# Finding a crystal with a chosen band gap among crystals of space group Pmm2

I look for a band gap of 1.038 eV, within 0.050 eV, among 10 crystals of space group Pmm2. Each candidate is calculated separately with PBEsol in Quantum ESPRESSO 7.5.

I start from the mean nearest-neighbour distances calculated earlier for each candidate.

\begin{tabular}{lr}
\hline
candidate & mean nearest-neighbour distance (Å) \\
\hline
Zr2HfGeO8 & 2.0044 \\
Ni3Ag3Sn2 & 2.7028 \\
Zn6Te2SeS3 & 2.4083 \\
Al3InSbP3 & 2.4414 \\
AlCu3 & 2.5233 \\
ZnHg2Pd & 2.7676 \\
NbVN2 & 2.1001 \\
AgAu3 & 2.8514 \\
Ti2AlAuO6 & 1.8145 \\
LiHf2AlO6 & 1.9653 \\
\hline
\end{tabular}

My choice follows earlier results for crystals of space group Pmm2, in which the band gap is mostly smaller where the mean nearest-neighbour distance is larger. Starting with Ni3Ag3Sn2: 0.000 eV. That is below the target. Next is Zn6Te2SeS3, with a smaller mean nearest-neighbour distance of 2.4083 Å. Result: 1.073 eV. This crystal meets the target. Done after two runs.